Target: a uniaxial stress of 0.54 GPa for CoRu3Si4 (Pm), within 0.10 GPa. Variable: strain along [100] under uniaxial stress. Method: CHGNet 0.3.0 in the chgnet package. The set of possible settings is fixed. It consists of -1.5, -0.75, +0.75 and +1.5 %.

The first run is at -0.75 %. It gives -0.65 GPa.

Because more stretching needs more tensile stress and the current value is too low, the next setting to try is +1.5 %. This yields 0.98 GPa.

The last two runs define a straight line. It hits the target near +0.89 %. The run at +0.75 %, the nearest setting, gives 0.52 GPa.

The target was 0.54 GPa. This result is within the tolerance, so the search ends.

The following table gives each run in the order it was made.

| strain (%) | uniaxial stress (GPa) |
|---|---|
| -0.75 | -0.65 |
| 1.5 | 0.98 |
| 0.75 | 0.52 |